I searched 11 crystals of space group C2/m for a volume per atom of 17.8 Å³ within 0.6 Å³. The volume per atom of each candidate was computed individually with PBE+D3(BJ) in GPAW. The search draws on the known mean atomic mass of each candidate, given in this table.

```json
[
  {"candidate": "YBr3", "mean atomic mass (u)": 82.2},
  {"candidate": "YI3", "mean atomic mass (u)": 117.4},
  {"candidate": "Zr2PtSnS8", "mean atomic mass (u)": 62.7},
  {"candidate": "NbPtSe4", "mean atomic mass (u)": 100.6},
  {"candidate": "Zr2HfVSe8", "mean atomic mass (u)": 87.0},
  {"candidate": "NbMoS4", "mean atomic mass (u)": 52.8},
  {"candidate": "YCl3", "mean atomic mass (u)": 48.8},
  {"candidate": "GeSeS", "mean atomic mass (u)": 61.2},
  {"candidate": "ZrHfSn2Se4S4", "mean atomic mass (u)": 79.3},
  {"candidate": "NbSn2Se6", "mean atomic mass (u)": 89.4},
  {"candidate": "GeP", "mean atomic mass (u)": 51.8}
]
```

In earlier results for crystals of space group C2/m, those with a higher mean atomic mass mostly had a larger volume per atom. I relied on this when choosing the next candidate.

1. A first calculation for NbSn2Se6 gave 24.3 Å³.
2. The value was too high. Zr2PtSnS8 has a lower mean atomic mass (62.7 u) and gave 21.0 Å³.
3. This is too high, so I turned to a crystal with a lower mean atomic mass: NbMoS4, whose mean atomic mass is 52.8 u. It gave 17.9 Å³.

The calculation for NbMoS4 gave 17.9 Å³, which meets the target of 17.8 Å³.